Goal: find the biaxial strain in the (10-10) plane that gives TaWMo3P5 (P3m1) a mean nearest-neighbour distance of 2.465 Å, to within 0.002 Å. Method: PET-MAD-S 1.6 in UPET 0.3.1. The setting is limited to a fixed set. It can take -2.4, -1.6, -0.8 and 0 %, and nothing in between.

We start at -1.6 %. The result is 2.441 Å. So far the value is too low. Physics helps here: stretching a crystal usually moves its atoms apart. The next run therefore uses -0.8 % and gives 2.452 Å. Draw a straight line through the last two points. It hits the target near +0.15 %. The next run is at 0 % and gives 2.464 Å. The target of 2.465 Å is met at 0 %, with 2.464 Å.